The question addressed is at which pressure the lattice parameter a of BaSrZrHfO6 (Pmmm) comes to 4.0719 Å, within 0.0030 Å. It is answered with LDA calculations in the unnamed code. Calculations can be carried out at 0, 2.5, 5, 7.5 and 10 GPa and at no other settings.

The search is started at 0 GPa, where 4.1067 Å is obtained. Because pressure usually shortens the lattice parameters, and the value so far is too high, the search was moved to 2.5 GPa. A value of 4.0883 Å was found. The last two runs, joined by a straight line, point to about 4.7 GPa. The nearest setting that can be used is 5 GPa, where 4.0708 Å is found. The result is close enough to 4.0719 Å, so the search is ended. In total, three runs were made.